The density of states near the Fermi level of films with (11-20) faces that contain molybdenum and a search for a target value

The question here is which of 11 films with (11-20) faces that contain molybdenum has a density of states near the Fermi level of 1.128 states/eV per atom, within 0.020 states/eV per atom. The density of states near the Fermi level is calculated one candidate at a time with PBEsol in GPAW.

For each candidate, the mean nearest-neighbour distance has been calculated before, and the values are given in the table below.

| candidate | crystal structure | film | mean nearest-neighbour distance (Å) |
|---|---|---|---|
| OsMo(11-20) | WC type | 8.3 Å | 2.57 |
| Ta2MoB6(11-20) | – | 9 Å, Mo at the surface | 1.97 |
| LiMoC2(11-20) | R-3m | 9.2 Å | 2.00 |
| MoSiC2(11-20) | R3m | 7.7 Å | 1.89 |
| Mo5Si2C3(11-20) | – | 7 Å, Si at the surface | 2.24 |
| KAgMo2C2(11-20) | P-6m2 | 4.7 Å | 2.23 |
| NbMoB4(11-20) | P6/mmm | 4.6 Å | 1.95 |
| MoB2(11-20) | P6/mmm | 10.6 Å | 1.94 |
| WMoC(11-20) | P3m1 | 6.1 Å | 2.06 |
| IrMo(11-20) | WC type | 6.9 Å | 2.61 |
| MoC(11-20) | WC type | 8.7 Å | 2.11 |

Earlier results for films with (11-20) faces that contain molybdenum show that those with a larger mean nearest-neighbour distance mostly also have a higher density of states near the Fermi level. This was used to guide the choice of candidates.

The first candidate is WMoC(11-20), and its density of states near the Fermi level comes out as 0.818 states/eV per atom.

Since the result is below the target, a crystal with a larger mean nearest-neighbour distance is chosen next. This is Mo5Si2C3(11-20), whose mean nearest-neighbour distance is 2.24 Å, and it gives 0.600 states/eV per atom.

With Mo5Si2C3(11-20), the value moved away from the target instead of closer, which shows that the mean nearest-neighbour distance does not decide everything. The search therefore continues. Since the result is below the target, a crystal with a larger mean nearest-neighbour distance is chosen next. This is IrMo(11-20), whose mean nearest-neighbour distance is 2.61 Å, and it gives 1.128 states/eV per atom.

The result is within the tolerance, which means this crystal is the answer, found after three runs.